Screening crystals that contain molybdenum for a given formation energy

Among 14 crystals that contain molybdenum, which one comes to a formation energy of -0.35 eV/atom, within 0.07 eV/atom? To find out, PBE calculations are run in CP2K 2026.2, one crystal at a time. Earlier calculations give the following values of mean nearest-neighbour distance for the candidates.

| candidate | structure | mean nearest-neighbour distance (Å) |
|---|---|---|
| W2Mo2Si7Ge | Pm | 2.6064 |
| NbWMo2Ge8 | Pmmm | 2.7220 |
| Ta2W3MoB2P2 | Pm | 2.2777 |
| ZrMoO5 | I4mm | 1.8793 |
| WMo2 | Fmmm | 2.7449 |
| GaMo4P2C | P-3m1 | 2.3442 |
| TiNbMo2 | Heusler | 2.7742 |
| Cd2WMoO8 | P2 | 1.9072 |
| PdMoGe2 | P2_1 | 2.5675 |
| Li4MoO4 | I4/m | 1.9355 |
| Ti2MoN3 | P-3m1 | 2.1247 |
| MoO3 | ReO3 type | 1.9154 |
| ReMoO6 | P4/mmm | 1.8778 |
| Ta4WMoC2N4 | Cm | 2.2137 |

To choose among the candidates, we use what earlier results show for crystals that contain molybdenum: a larger mean nearest-neighbour distance mostly comes with a higher formation energy. First calculated: PdMoGe2, giving -0.15 eV/atom. Since the value lies above the target, we take GaMo4P2C, whose mean nearest-neighbour distance is smaller at 2.3442 Å. Its result is -0.26 eV/atom. A linear estimate through the last two points gives a mean nearest-neighbour distance of about 2.1615 Å. The remaining crystal closest to that is Ti2MoN3, at 2.1247 Å. It comes out at -1.27 eV/atom. Through the last two results a straight line suggests a mean nearest-neighbour distance near 2.3246 Å. Ta2W3MoB2P2, at 2.2777 Å, is the nearest of the remaining candidates and gives -0.35 eV/atom. So this crystal meets the target -0.35 eV/atom, and no further candidates need to be checked.